# Biaxial strain in the (001) plane needed for a given mean nearest-neighbour distance in MgZn2CdS4 (Pm)

Target for MgZn2CdS4 (Pm): mean nearest-neighbour distance of 2.380 Å, tolerance 0.001 Å. The setting varied is biaxial strain in the (001) plane. Calculations use PET-MAD-S 1.6 in UPET. Only -1.5, 0, +1.5 and +3 % are open for calculation.

At 0 % the result is 2.371 Å. Current result: too low. Because stretching a crystal usually moves its atoms apart, +3 % is the setting to try next. The run gives 2.389 Å.

Drawing a line through the last two results gives about +1.5 %. At +1.5 % the result is 2.381 Å. That meets the target of 2.380 Å within tolerance. Search closed after three runs.